The aim is to find which of 9 crystals that contain lead has a band gap of 1.597 eV, to within 0.070 eV. The band gap is calculated for one candidate at a time with GFN1-xTB in tblite.

For each candidate, the mean atomic mass is known in advance:

| candidate | mean atomic mass (u) |
|---|---|
| Si3PbC4 (Amm2) | 42.4 |
| Mo6PbSe4S4 (P-1) | 81.8 |
| HfSi4PbN8 (P1) | 43.6 |
| Ge4PbC5 (R3m) | 55.8 |
| Si2PbN4 (Pm) | 45.6 |
| Mo6PbS8 (R-3) | 69.3 |
| Si3Ge2PbC2 (Pm) | 57.6 |
| Si3Ge4Pb (P3m1) | 72.7 |
| Si5PbN8 (Pm) | 32.8 |

Earlier results for crystals that contain lead show that those with a higher mean atomic mass mostly have a smaller band gap, which guides the choice of candidate. The first calculation, for Mo6PbS8, gives a band gap of 0.000 eV. The value is below the target. The next candidate has a lower mean atomic mass: HfSi4PbN8, at 43.6 u, which gives 1.636 eV. The target is met by HfSi4PbN8, at 1.636 eV, after two runs.